### Searching crystals that contain selenium for a target formation energy

Which of 15 crystals that contain selenium has a formation energy of -1.14 eV/atom, within 0.04 eV/atom? The formation energy is calculated with LDA in VASP, one candidate at a time.

Each candidate's mean atomic mass is known in advance and listed below.

```
candidate             structure  mean atomic mass (u)
Zn5CdTe2Se3S                 Cm                 80.29
Cd2Pb2Se3S               I4/mmm                113.52
ZnHg3Te2Se2                  Cm                135.04
Ba2Sn2Te3Se3                 Cm                113.18
SiSe2O6                  P2_1/c                 31.34
NaMoSe3        cubic perovskite                 71.17
In2Cu2Se3S                   C2                 78.21
TiSe2                 CdI2 type                 68.60
RbSrLi2Se4                 I4mm                 62.86
Sr2TiMnSe6                Fm-3m                 75.19
Cd6TeSe5                     Cm                 99.74
Cs2Cd2Sb2SeS5                Cm                 81.12
Mg6TeSe5                     R3                 55.69
ZnSe                zinc blende                 72.18
Li3PSe2S2                  Fmm2                 34.23
```

For crystals that contain selenium, earlier results show mean atomic mass and formation energy mostly rising together. A higher mean atomic mass therefore points to a higher formation energy. Candidate one is Ba2Sn2Te3Se3, at -0.80 eV/atom. The value exceeds the target, which points to a lower mean atomic mass. Cs2Cd2Sb2SeS5, with 81.12 u, gives -0.72 eV/atom. For Cs2Cd2Sb2SeS5, the result moved away from the target. The mean atomic mass is only a rough guide, and another candidate comes next. Since the result lies above the target, Mg6TeSe5 comes next, with a lower mean atomic mass of 55.69 u. Its value is -1.17 eV/atom. With this result, the crystal sought is found after three runs.